The aim was to find, among 12 crystals that contain barium, one whose effective electron mass is 0.59 mₑ to within 0.02 mₑ, calculating candidates one after another with TPSS in VASP. The crystal structures had been relaxed beforehand with r2SCAN.

The table below lists the band gap of each candidate, as known from earlier calculations.

```
candidate                  band gap (eV)
BaTiO3 (cubic perovskite)          1.865
BaSrTiPbO6 (Pmm2)                  1.466
BaCu2O2 (I4_1/amd)                 1.391
Ba2SrTi3O9 (Cm)                    2.189
Ba2NbBiO6 (I4/m)                   2.309
Ba2ZrHfO6 (P4/mmm)                 3.416
BaHf2PbO6 (Pmm2)                   3.662
Ba2TiPbO6 (Amm2)                   0.837
BaZr2PbO6 (Pmm2)                   3.487
BaNaTiBiO6 (F-43m)                 0.970
BaSn2PbO6 (Pmm2)                   1.275
BaCaCu4O4 (I-4m2)                  1.633
```

Among crystals that contain barium, a larger band gap has mostly gone with a larger effective electron mass in earlier results, and this guides which candidate to try. The search began with BaCaCu4O4, with a result of 0.44 mₑ. As this falls short of the target, we moved to Ba2NbBiO6, a crystal with a larger band gap (2.309 eV), which gives 0.60 mₑ. This lies within the tolerance around the target of 0.59 mₑ, so this crystal is the one sought, found after two runs.